The question is at which biaxial strain in the (001) plane the density of CoNiW2 (Pmmm) reaches 14.86 g/cm³, within 0.02 g/cm³. Calculations with PBE in GPAW 26.7.0 answer it. Calculations can be performed at 0, +0.75, +1.5 and +2.25 % and at no other setting.

The first run is made at 0 %. It gives 15.18 g/cm³.
Status: the value is too high. Known relation: stretching a crystal usually lowers its density. Next setting: +0.75 %. Result: 15.02 g/cm³.
A straight line through the last two runs reaches the target at about +1.50 %. The nearest available setting is +1.5 %. It gives 14.86 g/cm³.
This lies within the tolerance. The search ends after three runs.